We want the biaxial strain in the (0001) plane that brings the mean nearest-neighbour distance of C (R-3m) to 1.4382 Å, allowing 0.0030 Å either way. Calculations with rev-vdW-DF2 in Quantum ESPRESSO settle this. The settings we can compute are limited to -2, -1, 0, +1 and +2 %.

The first run, at 0 %, gives 1.4250 Å. The value so far is too low. Since stretching a crystal usually moves its atoms apart, the next setting to try is +2 %, which gave 1.4535 Å. Following a straight line through the last two runs, the target falls at about +0.9 %. So the next run is at +1 %, the nearest available setting, giving 1.4393 Å. With that, the result is within the tolerance and the search is done.